# A target longitudinal speed of sound among crystals of space group R3c that contain oxygen

This search goes through 11 crystals of space group R3c that contain oxygen one at a time, calculating the longitudinal speed of sound with MACE-MPA-0 in MACE, until one reaches 5.7 km/s within 0.1 km/s.

The mean nearest-neighbour distance of each candidate is already known from earlier calculations:

| candidate | mean nearest-neighbour distance (Å) |
|---|---|
| NaBiO3 | 2.162 |
| MgSiO3 | 1.820 |
| HfCoO3 | 2.062 |
| MgTiO3 | 1.900 |
| YGaO3 | 2.025 |
| NaTaO3 | 2.056 |
| NaNbO3 | 2.015 |
| VGaO3 | 1.951 |
| ScGaO3 | 1.976 |
| LuGaO3 | 2.003 |
| AlFeO3 | 1.917 |

Earlier results for crystals of space group R3c that contain oxygen suggest that the longitudinal speed of sound is mostly lower where the mean nearest-neighbour distance is larger, and the search uses this as a guide.

1. The first candidate is MgTiO3, with a longitudinal speed of sound of 8.2 km/s.
2. The result is above the target, so we moved to NaTaO3, whose mean nearest-neighbour distance is larger at 2.056 Å. It gives 5.7 km/s.

This crystal matches the target of 5.7 km/s, and the search stops.